We're looking among 13 crystals that contain silicon for one with a longitudinal speed of sound of 5.70 km/s, give or take 0.10 km/s. Each candidate is calculated with MACE-MPA-0 in MACE 0.3.16, one after the other.

We can start from what earlier calculations tell us, namely the volume per atom of each candidate:

| candidate | structure | volume per atom (Å³) |
|---|---|---|
| Ni2SiGe | P2_1/m | 12.9 |
| Co3Pd2MoSi3 | Amm2 | 12.4 |
| Si3Ge9Sn4 | Cm | 25.5 |
| SiGeSn2 | P2_1/m | 28.1 |
| SiO2 | P6_222 | 14.0 |
| Pd2SiGe | Pmm2 | 15.0 |
| Zr2TiWSi4 | Pm | 16.0 |
| FePdSi2 | P2_1 | 12.2 |
| Cd2MoSiO7 | Cm | 14.4 |
| HfV2NiSi4 | Pm | 13.7 |
| Si6SnC | R3m | 18.9 |
| YInSi2O7 | C2 | 12.9 |
| SrSi2 | CdI2 type | 23.3 |

Earlier results for crystals that contain silicon show that those with a larger volume per atom mostly have a lower longitudinal speed of sound. That gives us a way to choose the next candidate.

So we try Zr2TiWSi4 first, and the longitudinal speed of sound is 6.34 km/s. We're over the target, so the next candidate should have a larger volume per atom. Si6SnC has 18.9 Å³, and it comes out at 5.83 km/s. Too high. We go to a larger volume per atom and take SrSi2, whose volume per atom is 23.3 Å³. That gives 5.76 km/s. With 5.76 km/s, SrSi2 is within the tolerance, and we can stop after three runs.